The task was to find a crystal with an effective electron mass of 0.223 mₑ, within 0.020 mₑ, among 14 crystals that contain silicon. Calculations used PBE+D3(BJ) in SIESTA, one crystal after another. The band gap of every candidate was already known from earlier calculations. Here they are.

| candidate | band gap (eV) |
|---|---|
| SiO2 (Fd-3m) | 6.217 |
| Si3Ge3N8 (R3) | 2.905 |
| ZnSiN2 (Pna2_1) | 3.699 |
| ZnSiN2 (R3m) | 0.744 |
| Na2BeSiO4 (Pc) | 4.735 |
| SiSnC2 (P3m1) | 0.971 |
| Mg2SiGeO6 (R3) | 4.221 |
| CaCdSi2O6 (C2/c) | 3.497 |
| Mg2SiO4 (spinel) | 4.772 |
| LiAlSi2N4 (I-4) | 3.230 |
| MgZnSiGeO6 (R3) | 3.365 |
| Si3PbC4 (Pmm2) | 0.756 |
| AlAgSi2N4 (I-4) | 1.911 |
| Si2CN4 (Aea2) | 4.173 |

The choice followed earlier results for crystals that contain silicon. In these, the effective electron mass was mostly larger where the band gap was larger. The search began with MgZnSiGeO6, which gave 0.320 mₑ. This was too high. We picked Si3Ge3N8, with a smaller band gap of 2.905 eV. The result was 0.367 mₑ. Against the rule of thumb, Si3Ge3N8 took us further from the target. Clearly band gap was not the only factor. The search continued. Since the value lies above the target, we choose AlAgSi2N4 for its smaller band gap, 1.911 eV. Its result is 0.330 mₑ. Too high. The next candidate needed a smaller band gap. SiSnC2 had 0.971 eV and gave 0.330 mₑ. Above the target. A crystal with a smaller band gap was needed. We took ZnSiN2 (R3m) (0.744 eV), which gave 0.223 mₑ. That result lay within the tolerance. This was the crystal looked for, found after five runs.